# Finding a target ionisation energy among films that contain sodium

To find, among 9 films that contain sodium, the one with an ionisation energy of 6.612 eV, within 0.050 eV, I calculated the candidates one by one using PBEsol in VASP. For the structures, I took the ones previously relaxed with PBE. Each candidate's band gap was already available from earlier calculations, and the table below lists them.

| candidate | crystal structure | film | band gap (eV) |
|---|---|---|---|
| Na3HF2(100) | C2/m | 5.0 Å | 3.22 |
| NaBiO2(001) | C2/c | 9.6 Å | 1.86 |
| NaLaO2(110) | – | 8 Å, La at the surface | 1.77 |
| Na2LiGaAs2(110) | Cmce | 13.9 Å | 0.68 |
| NaS(10-10) | P-62m | 17.7 Å | 0.28 |
| Na5La3Lu2O10(110) | – | 8 Å, Lu at the surface | 2.10 |
| NaMgAs(001) | P4/nmm | 7.2 Å | 1.05 |
| Na2S(010) | Pnma | 8.6 Å | 1.88 |
| Na5I2Cl3(100) | C2/m | 18.4 Å | 3.45 |

Earlier results for films that contain sodium show that those with a larger band gap mostly have a higher ionisation energy, and I used this to guide the choice. My first choice was Na2S(010), and its ionisation energy turned out to be 3.990 eV. To bring the value up, the next candidate needed a larger band gap, so I took Na3HF2(100) (3.22 eV), which gave 4.261 eV. This was too low, which called for a larger band gap. I chose Na5I2Cl3(100) at 3.45 eV, and the result was 6.578 eV. This is therefore the crystal the search was meant to find, reached after three runs.